We ask at which biaxial strain in the (11-20) plane the density of HfMoN2 (P-3m1) reaches 11.214 g/cm³, within 0.020 g/cm³. PET-MAD-S 1.6 calculations in UPET answer this. Calculations are available only at -2, -1, 0, +1 and +2 %.

We start at 0 %. This gives 11.335 g/cm³. Because stretching a crystal usually lowers its density, a result that is too high points to +1 %. That setting gives 11.214 g/cm³. This value is close enough to 11.214 g/cm³. The search is complete after two runs.